On the strain along [1-100] under uniaxial stress required for a given uniaxial stress in Al5GaN6 (P31m)

At which strain along [1-100] under uniaxial stress does the uniaxial stress of Al5GaN6 (P31m) reach -3.31 GPa, within 0.30 GPa? This was determined by PBE calculations in Quantum ESPRESSO 7.5. Results can be obtained at -1, -0.5, +0.5 and +1 %, but not at intermediate or further settings.

A first calculation at +0.5 % gives a value of 1.52 GPa. The result up to this point is too high. Given that more stretching needs more tensile stress, the setting -0.5 % is taken next, and it gives -1.57 GPa.

The last two runs, joined by a straight line, point to approximately -1.06 %. At -1 %, the closest available setting, the value is -3.18 GPa. As this lies within the tolerance around the target value, -3.31 GPa, the search stops here after three runs.

The following table gives all runs described above, in the order in which they were made.

```
strain (%)  uniaxial stress (GPa)
0.5                          1.52
-0.5                        -1.57
-1                          -3.18
```